At which biaxial strain in the (0001) plane does the band gap of SnS2 (CdI2 type) come to 1.06 eV, within 0.02 eV? Calculations with PBE+D3(BJ) in VASP 6.6.1 answer this. For this exercise, the available settings are limited to -1.6, -0.8, 0, +0.8 and +1.6 %.

We start at 0 % and obtain 1.23 eV.

The value is too high. One run alone does not tell the direction, so we try +1.6 % next and get 1.06 eV. That is close enough to 1.06 eV to lie within the tolerance, so the search stops after two runs.